The question is at which biaxial strain in the (0001) plane the strain normal to the plane of Zn2CdS3 (R3) reaches −0.8 %, within 0.2 %. Calculations with Stillinger-Weber in LAMMPS answer it. Calculations are available only at -2, -1, +1 and +2 %, so the answer must be chosen from these settings.

The search begins at +2 % with a value of −1.6 %. Because a crystal that is stretched in a plane usually gets thinner across it, a value that is too low calls for a move to +1 %. That setting gives −0.8 %. The result is within the tolerance, which ends the search after two runs.